In this section, the biaxial strain in the (0001) plane was sought at which the maximum zone-centre phonon frequency without LO shift of GaInSeS (P3m1) reached 286.43 cm⁻¹ to within 1.00 cm⁻¹. The runs were made with PBE+D3(BJ) in the unnamed code. Calculations could be performed at 0, +1.2, +2.4 and +3.6 %, and at these settings alone.

At 0 %, the first calculation yielded 304.50 cm⁻¹. The first run used the extreme setting at one end of the available range, and its value was already too high. Only settings on one side of it could therefore bring the value down, and the next run used +2.4 %, which gave 286.94 cm⁻¹. Since the value was within the tolerance, the search concluded, having required two runs in all.